Which biaxial strain in the (001) plane gives Ta4C5 (I4/m) a strain normal to the plane of 0.81 %, within 0.09 %? Each run is a PBE calculation in VASP 6.6.1. Calculations can be done at -2, -1, +1 and +2 % only.

Starting at +1 %, the result is -0.44 %. The value so far is too low. Since a crystal that is stretched in a plane usually gets thinner across it, the next setting is -2 %, which gives 0.83 %. This meets the target within the tolerance, and no further runs are needed. An interpolation between runs gives about -1.95 % for exactly 0.81 %.